## Searching crystals of two elements for a crystal with a target density

I wanted to find which of 14 crystals of two elements has a density of 3.4 g/cm³, within 0.2 g/cm³, calculating the density for one candidate at a time with r2SCAN+D3(BJ) in VASP 6.6.1. Below, each candidate is shown with its mean atomic mass, known in advance.

```
candidate,structure,mean atomic mass (u)
AsS,zinc blende,53.5
BiI3,R-3,147.4
LaCl,R-3m,87.2
AlAu,R-3m,112.0
MoN,P6_3mc,55.0
SF6,Im-3m,20.9
GeS2,Ibam,45.6
VS2,R3m,38.4
SiTe2,Ibam,94.4
MoO2,fluorite,42.6
SnTe2,CdI2 type,124.6
BeSe,NiAs type,44.0
WSe3,P4/ncc,105.2
ZnTe,zinc blende,96.5
```

For crystals of two elements, earlier results show that a higher mean atomic mass mostly goes with a higher density, and I choose the next candidate on that basis.

My first calculation was for GeS2. It gave 2.9 g/cm³. The result is below the target. Next came AsS, with a higher mean atomic mass of 53.5 u, which gave 3.5 g/cm³. This is the crystal the search was meant to find, and no further candidates need checking.